### Matching a wanted maximum gap near the Fermi level within a set of point defects in crystals that contain beryllium

We search among 13 point defects in crystals that contain beryllium for one with a maximum gap near the Fermi level of 5.4 eV. A difference of 0.1 eV is allowed. Each candidate is calculated in turn with r2SCAN in the unnamed code. The distance to the site's neighbours of every candidate is known from earlier calculations. Here they are.

```json
[
  {"candidate": "Zn4BeTe2Se3", "crystal structure": "Imm2", "defect": "Al-doped, cell of 30 atoms", "mean distance to neighbours (Å)": 2.5647},
  {"candidate": "BeO", "crystal structure": "P4_2/mnm", "defect": "H-doped, cell of 64 atoms", "mean distance to neighbours (Å)": 1.7271},
  {"candidate": "BeCdGe2P4", "crystal structure": "I-4", "defect": "Pb-doped, cell of 40 atoms", "mean distance to neighbours (Å)": 2.6004},
  {"candidate": "BeTe", "crystal structure": "zinc blende", "defect": "Cl-doped, cell of 54 atoms", "mean distance to neighbours (Å)": 2.5515},
  {"candidate": "BaBe3O4", "crystal structure": "P-62c", "defect": "F-doped, cell of 64 atoms", "mean distance to neighbours (Å)": 1.8050},
  {"candidate": "MgBe4Se4S", "crystal structure": "Imm2", "defect": "Br-doped, cell of 50 atoms", "mean distance to neighbours (Å)": 2.6086},
  {"candidate": "BeS", "crystal structure": "zinc blende", "defect": "Bi-doped, cell of 54 atoms", "mean distance to neighbours (Å)": 2.3900},
  {"candidate": "BeCdGe2As4", "crystal structure": "I-4", "defect": "Bi-doped, cell of 40 atoms", "mean distance to neighbours (Å)": 2.8183},
  {"candidate": "BeSe", "crystal structure": "zinc blende", "defect": "Ag-doped, cell of 54 atoms", "mean distance to neighbours (Å)": 2.5019},
  {"candidate": "Na2Be2O3", "crystal structure": "P2_1/c", "defect": "Hg-doped, cell of 28 atoms", "mean distance to neighbours (Å)": 2.4470},
  {"candidate": "BeCdSn2As4", "crystal structure": "I-42m", "defect": "Mg-doped, cell of 40 atoms", "mean distance to neighbours (Å)": 2.5530},
  {"candidate": "KBe2BO3F2", "crystal structure": "R32", "defect": "P-doped, cell of 36 atoms", "mean distance to neighbours (Å)": 1.8620},
  {"candidate": "BeCd5Se3S3", "crystal structure": "P3m1", "defect": "Cl-doped, cell of 48 atoms", "mean distance to neighbours (Å)": 2.7506}
]
```

The distance to the site's neighbours helps us here. In earlier results for point defects in crystals that contain beryllium, crystals with a larger distance to the site's neighbours mostly had a smaller maximum gap near the Fermi level.

The first candidate is P-doped KBe2BO3F2. Its maximum gap near the Fermi level comes out as 2.9 eV. This is too low. So we pick a crystal with a smaller distance to the site's neighbours: H-doped BeO, with 1.7271 Å. It gives 5.4 eV. With this crystal the search is complete.